The question is at which biaxial strain in the (001) plane the density of Zr2VRu3Si3 (Amm2) comes to 7.529 g/cm³ to within 0.010 g/cm³. It is answered by calculations with SevenNet-0 in SevenNet 0.13.0. Only the settings -1, 0, +1 and +2 % are available for the calculations.

Run 1, at +1 %, gives 7.401 g/cm³. The current result is too low. It is known that stretching a crystal usually lowers its density, so the search moves to 0 %, where the value is 7.466 g/cm³. On a linear estimate the target lies at about −1.0 %. Of the settings available, −1 % is nearest. It gives 7.530 g/cm³. The result agrees with the target of 7.529 g/cm³ to within the tolerance, so the search is complete after three runs.